Among 11 crystals of three elements, we seek a crystal whose elastic constant C11 equals 296.1 GPa to within 10.0 GPa. Candidates are calculated one after the other with PBE, using VASP. The following table lists the candidates together with their volume per atom, taken from earlier calculations.

```
candidate         structure  volume per atom (Å³)
CdPbSe2                R-3m                26.699
Al3AsN2                P3m1                13.921
TiFeTe         half-Heusler                16.946
ZrSiO                P4/nmm                13.399
SnCO4                   I-4                13.139
CsCdCl3    cubic perovskite                30.233
GeSiC2               P6_3mc                11.328
Sc3GaN4              P4/mmm                11.183
AlFe2Mo             Heusler                12.474
InAlSb2               P-4m2                33.152
Cs2PtI6               Fm-3m                45.324
```

Earlier results for crystals of three elements show that those with a larger volume per atom mostly have a lower elastic constant C11. This guides the choice of the next candidate.

The search begins with Al3AsN2. Its elastic constant C11 is 174.2 GPa.

Too low a result calls for a smaller volume per atom. The candidate GeSiC2, at 11.328 Å³, gives 433.6 GPa.

By a linear estimate, the target corresponds to a volume per atom of about 12.702 Å³. The candidate nearest to this, AlFe2Mo at 12.474 Å³, yields 258.1 GPa.

No match was found. The volume per atom of the wanted crystal should fall between 11.328 Å³ and 12.474 Å³, judging by the results so far and the guiding rule, and no candidate left untried lies in that interval. Among the crystals computed in three runs, AlFe2Mo came closest, with 258.1 GPa.